We want to find the biaxial strain in the (0001) plane at which KLiTa2O6 (R3) has a density of 6.634 g/cm³, give or take 0.020 g/cm³. To find it, we run PBEsol in the unnamed code. The set of possible runs is limited to -1.5, -0.75, 0, +0.75 and +1.5 %.

We start at 0 % and get 6.806 g/cm³.

The value so far is too high. We know that stretching a crystal usually lowers its density, so the next setting should lie on the side that corrects this. That points to +1.5 %, which gives 6.634 g/cm³. This is close enough to the target of 6.634 g/cm³, and we can stop.